Looking among 10 crystals that contain copper for a maximum zone-centre phonon frequency without LO shift of 297.9 cm⁻¹ within 5.0 cm⁻¹. Maximum zone-centre phonon frequency without LO shift is calculated for one candidate at a time, with PBEsol in VASP. The mean nearest-neighbour distance of each candidate is known from earlier calculations.

```
candidate         structure  mean nearest-neighbour distance (Å)
TiTaCu2             Heusler                                 2.65
AlNiCu2               F-43m                                 2.47
CuPtMo2                Pmm2                                 2.66
TlCu4S3              P4/mmm                                 2.42
HfAlCu         half-Heusler                                 2.57
Cu3Sn            Cu3Au type                                 2.70
Ti2CoCu                P4mm                                 2.52
CaCuH3     cubic perovskite                                 1.93
InCuAuBi               P3m1                                 2.68
InCuAu2                Pmmm                                 2.84
```

The choice is guided by earlier results for crystals that contain copper: where the mean nearest-neighbour distance is larger, the maximum zone-centre phonon frequency without LO shift is mostly lower.

Beginning with TiTaCu2, the result is 235.6 cm⁻¹. The value lies below the target, and a candidate with a smaller mean nearest-neighbour distance is taken: HfAlCu (2.57 Å), which gives 296.0 cm⁻¹. This is the crystal sought, found after two runs.